# Effect of share of Sn replaced by Ge on the formation energy of Sn3N4 (P6_3/m)

Target: a formation energy of 0.1909 eV/atom for Sn3N4 (P6_3/m), within 0.0200 eV/atom. Setting varied: share of Sn replaced by Ge. Method: PET-OMAD-S in UPET. Values are available at 0, 16.7, 66.7, 83.3 and 100 %. Other settings have no entries.

The first run, at 83.3 %, gives -0.0964 eV/atom.

The result is below the target. A second run at 100 % shows the direction. It gives -0.1994 eV/atom.

Drawing a straight line through the last two results puts the target near 37 %. The closest setting we can use is 16.7 %. The result is 0.1597 eV/atom.

The last step went the right way but not far enough. The next run is at 0 %, further on. It gives 0.1999 eV/atom.

The target is met within the tolerance. The search ends after four runs.

An interpolation between the runs gives exactly 0.1909 eV/atom at about 3.7 %.

The following table gives every run in order.

| share replaced (%) | formation energy (eV/atom) |
|---|---|
| 83.3 | -0.0964 |
| 100 | -0.1994 |
| 16.7 | 0.1597 |
| 0 | 0.1999 |